How to find the biaxial strain in the (0001) plane that gives Hf3V2Se10 (P-3m1) a wanted mean nearest-neighbour distance

At which biaxial strain in the (0001) plane does the mean nearest-neighbour distance of Hf3V2Se10 (P-3m1) reach 2.5799 Å, within 0.0020 Å? We answer this with calculations using PBE+D3(BJ) in VASP. Runs are available at -3, -1.5, 0, +1.5 and +3 % and at no other settings.

Starting at 0 %, the calculation returns 2.5987 Å. A value that is too high can be corrected with some basic physics: stretching a crystal usually moves its atoms apart. So we move to -3 %. This gives 2.5797 Å. We are now close enough to the target of 2.5799 Å, and the search is complete after two runs.